## Targeting a prescribed band gap of SnPbSeS (Amm2) via the strain along [100] under uniaxial stress

The target is a band gap of 0.86 eV ± 0.01 eV for SnPbSeS (Amm2). The strain along [100] under uniaxial stress is varied and each setting is evaluated with HSE06@PBE in GPAW. Crystal structures were relaxed beforehand with r2SCAN+rVV10. Calculations are available only at the following settings: -3, -2, -1 and 0 %.

An initial run at −2 % gives 0.94 eV. The result is above the target. A single run does not indicate the direction, so −1 % is tested next, giving 0.97 eV. The last step moved away from the target. The next run, on the other side, at −3 %, gives 0.85 eV. This meets the target of 0.86 eV within tolerance, and the search stops. Interpolation between runs gives exactly 0.86 eV at about −2.89 %.